Among 13 crystals that contain nitrogen, a crystal with an elastic constant C44 within 4 GPa of 103 GPa is sought. Each candidate is calculated in turn with MACE-MPA-0, using MACE. The formation energy of each candidate, known from earlier calculations, is listed below.

```
candidate           formation energy (eV/atom)
Li2NbOsN6 (R-3)                           0.21
AlWN2 (P3m1)                             -0.69
HfSi5N8 (I-4)                            -1.03
TaNb5N6 (P-6)                            -0.98
NbCrMo2N4 (P-6m2)                        -0.55
Zr4MoN5 (R-3m)                           -1.42
Li2Pd3SN8 (R-3m)                          0.90
HfTi5N6 (P-31m)                          -1.50
Al2Ga3InN6 (P3m1)                        -0.69
YSc4InN6 (P4mm)                          -1.51
Pt2NCl (P-4m2)                            0.30
Zr3HfRu2N6 (P-3m1)                       -0.79
ZrHf2Cr2N5 (R3m)                         -1.23
```

Since earlier results for crystals that contain nitrogen mostly pair a higher formation energy with a lower elastic constant C44, the candidates are chosen accordingly.

We start with ZrHf2Cr2N5, which gives 126 GPa. The result exceeds the target. The next candidate therefore has a higher formation energy: Zr3HfRu2N6 (-0.79 eV/atom), which gives 72 GPa. A linear estimate from the last two results places the target near a formation energy of -1.04 eV/atom. The closest remaining candidate is HfSi5N8, at -1.03 eV/atom, with 115 GPa. From a straight line through the two latest results, the target corresponds to a formation energy of roughly -0.96 eV/atom. Among the remaining crystals, TaNb5N6 (-0.98 eV/atom) is closest. Its result is 101 GPa. This crystal meets the target of 103 GPa within the tolerance, and the search stops.